Which of the crystals that contain aluminium has the wanted estimated Vickers hardness

The question is which of 9 crystals that contain aluminium has an estimated Vickers hardness of 6.35 GPa to within 0.07 GPa. The estimated Vickers hardness is obtained candidate by candidate from PBE+D3(BJ) calculations in VASP.

For reference, the table lists the bulk modulus of each candidate, taken from earlier calculations.

```
candidate          bulk modulus (GPa)
AlGa3Sb4 (P-43m)                   52
Al2SbAs (P3m1)                     61
Al3SbAs2 (I-4m2)                   66
Al3GaSb4 (P-43m)                   54
Al3As2P (I-4m2)                    78
AlP (zinc blende)                  89
Al2SbAs (P-4m2)                    62
Al4As3P (Cm)                       77
Al4Sb3As (P-43m)                   58
```

Among crystals that contain aluminium, a higher bulk modulus has mostly gone together with a higher estimated Vickers hardness in earlier results. This trend, which we apply only within crystals that contain aluminium, guides our choice.

We start with Al3SbAs2 and obtain an estimated Vickers hardness of 5.39 GPa. Since the result is below the target, we turn to a crystal with a higher bulk modulus, namely Al3As2P (78 GPa). It gives 6.43 GPa. The linear estimate from the last two results is a bulk modulus of roughly 77 GPa. Among those left, Al4As3P, at 77 GPa, is nearest, and its calculation gives 6.35 GPa. The search is thus finished after three runs, since this crystal is the one we set out to find.